Crystals of space group P4/mmm that contain palladium: search for a given net spin moment per atom

To find which of 8 crystals of space group P4/mmm that contain palladium reaches a net spin moment per atom of 1.71 μB within 0.06 μB, we ran r2SCAN calculations in the unnamed plane-wave code, one candidate at a time.

From earlier calculations we had the following values of volume per atom for the candidates.

```
candidate  volume per atom (Å³)
FePdPt2                    14.6
Mn4Co3Pd                   12.4
Mn2PdIr                    14.5
CrPdPt2                    14.7
NiPd                       12.9
Fe5Co4Pd                   11.9
FeNiPd2                    13.3
HfFePd6                    15.1
```

Earlier results had shown that, for crystals of space group P4/mmm that contain palladium, the volume per atom and net spin moment per atom mostly move in opposite directions, a larger volume per atom going with a smaller net spin moment per atom. This informed the choice.

For Fe5Co4Pd, the first candidate, the result was 2.29 μB. Too high. The next candidate, NiPd, had a larger volume per atom of 12.9 Å³ and came out at 0.61 μB. A straight line through the last two results put the target at a volume per atom of about 12.2 Å³. The nearest remaining candidate was Mn4Co3Pd (12.4 Å³), which gave 2.16 μB. The search was closed after three runs without finding a suitable crystal. To reach 1.71 μB, the volume per atom would have had to lie between 12.4 Å³ and 12.9 Å³, going by the rule and the results obtained. The untried candidates all fell outside this range. The closest value recorded was 2.16 μB, for Mn4Co3Pd.